# Which of the crystals that contain sulfur has the minimum direct gap we want

I used PBEsol0 in PySCF to find which of 12 crystals that contain sulfur reaches a minimum direct gap of 4.0 eV. The tolerance was 0.1 eV, and each run covered one candidate. The crystal structures had been relaxed beforehand with PBEsol, a different method from the one used here.

For all candidates, the mean atomic mass is known beforehand:

```json
[
  {"candidate": "TaCu3S4", "structure": "P-43m", "mean atomic mass (u)": 62.5},
  {"candidate": "KAuS", "structure": "Cmcm", "mean atomic mass (u)": 89.4},
  {"candidate": "CuCSN", "structure": "P6_3mc", "mean atomic mass (u)": 30.4},
  {"candidate": "AuCSN", "structure": "P6_3mc", "mean atomic mass (u)": 63.8},
  {"candidate": "AgAuS", "structure": "Cmcm", "mean atomic mass (u)": 112.3},
  {"candidate": "Cd4TeS3", "structure": "P3m1", "mean atomic mass (u)": 84.2},
  {"candidate": "Pb3SeS2", "structure": "P-3m1", "mean atomic mass (u)": 127.4},
  {"candidate": "Zn2CdHgS4", "structure": "P3m1", "mean atomic mass (u)": 71.5},
  {"candidate": "Cd2SeS", "structure": "P6_3mc", "mean atomic mass (u)": 84.0},
  {"candidate": "GaInS2", "structure": "Pmn2_1", "mean atomic mass (u)": 62.2},
  {"candidate": "CdPbS2", "structure": "P3m1", "mean atomic mass (u)": 95.9},
  {"candidate": "ZnS", "structure": "zinc blende", "mean atomic mass (u)": 48.7}
]
```

Among crystals that contain sulfur, a higher mean atomic mass mostly goes with a smaller minimum direct gap. That is what earlier results show. It guided my choice here.

The search began with Zn2CdHgS4. That gives 2.2 eV.

The value is too low. Next came CuCSN, with a lower mean atomic mass of 30.4 u. That gives 4.0 eV.

So this is the crystal that meets 4.0 eV.